Which of 12 crystals that contain oxygen has a band gap of 2.57 eV, within 0.20 eV? I calculated the band gap for one candidate at a time, using AM05 in Quantum ESPRESSO. The geometries come from a prior relaxation with HSE06. Each candidate's mean atomic mass is known beforehand and listed here.

```
candidate,structure,mean atomic mass (u)
SrCaGe2O6,P4/mmm,36.9
MgNbVO6,Cm,29.3
LaAgO2,R-3m,69.7
MgTaVO6,Cm,39.1
Sc2Ge2O7,C2/m,31.6
Nb2O5,C2/m,38.0
ZnCdSn2O6,R3,51.1
SrGeO3,cubic perovskite,41.6
Ba2RuBiO6,Fm-3m,68.1
LaYSi2O7,C2,36.0
Ca2HfTiO6,P4/mmm,40.3
BaBiO3,R-3,78.9
```

Among crystals that contain oxygen, a higher mean atomic mass has mostly gone with a smaller band gap in earlier results. That guided the choice here. For SrGeO3, the first candidate, the result is 0.24 eV. The result is below the target, so I took MgNbVO6, with a lower mean atomic mass of 29.3 u. It gives 2.70 eV. So this crystal is the one that was wanted, and no further candidates need to be checked.